Calculations with HSE06@PBE, performed in GPAW 26.7.0, are used to locate the biaxial strain in the (100) plane at which Cs2SnICl5 (I4mm) has a band gap of 2.754 eV, within 0.008 eV. The atomic positions and cell shapes come from a prior relaxation at the PBE level. Within this study, a crystal can be computed at -1.5, 0, +1.5 and +3 % only.

Starting at +1.5 % gives a value of 2.702 eV. This is too low, and a single run does not show which way to go, so a second run is made at +3 %. It gives 2.757 eV. That is close enough to the target of 2.754 eV, so the search stops after two runs. An interpolation between the calculated points places the exact value of 2.754 eV near +2.92 %.